I looked for an ionisation energy of 6.186 eV, within 0.070 eV, among 8 films with (001) faces that contain oxygen. Each candidate was calculated in turn, using PBEsol in VASP 6.6.1. Below is what earlier calculations give for the mean nearest-neighbour distance of each candidate.

| candidate | crystal structure | film | mean nearest-neighbour distance (Å) |
|---|---|---|---|
| TiO2(001) | I4_1/amd | 9.6 Å | 1.9292 |
| SnO2(001) | – | 8 Å, Sn at the surface | 2.0088 |
| SiGeO4(001) | P-42_1m | 5.6 Å | 1.6932 |
| Zn2Te3O8(001) | C2/c | 11.5 Å | 1.9137 |
| ZnO(001) | rock salt | 12.8 Å | 2.1266 |
| Mg2ZnO3(001) | C2/m | 17.0 Å | 2.0599 |
| Hf2Ti3O10(001) | – | 7 Å, Hf at the surface | 1.9128 |
| Ba2PbO4(001) | I4/mmm | 13.3 Å | 2.3086 |

Among films with (001) faces that contain oxygen, a larger mean nearest-neighbour distance mostly goes with a lower ionisation energy. That guides the choice here.

The first run was for SiGeO4(001). It gave an ionisation energy of 8.034 eV. The value was too high, so the next candidate needed a larger mean nearest-neighbour distance. TiO2(001) has 1.9292 Å. Its result was 6.232 eV. This one fits, so I stopped here.